# Which value of the share of Zn replaced by Cd gives ZnO (wurtzite) the wanted density

The aim was a density of 6.580 g/cm³ for ZnO (wurtzite), within 0.030 g/cm³, by varying the share of Zn replaced by Cd. Calculations used r2SCAN+SOC in the unnamed code. Only 0, 33.3, 50, 83.3 and 100 % are available as settings for the runs.

We started at 33.3 %. This gives 6.153 g/cm³. The value falls short of the target. A second run at 50 % gives 6.296 g/cm³. From a straight line through the last two results, the target lies at about 83 %. At 83.3 %, the closest setting, the value is 6.494 g/cm³. A straight line through the last two runs points to about 98 %. The run at 100 %, the nearest setting, gives 6.565 g/cm³. The target was 6.580 g/cm³, and this result is within the tolerance. The search ended after four runs.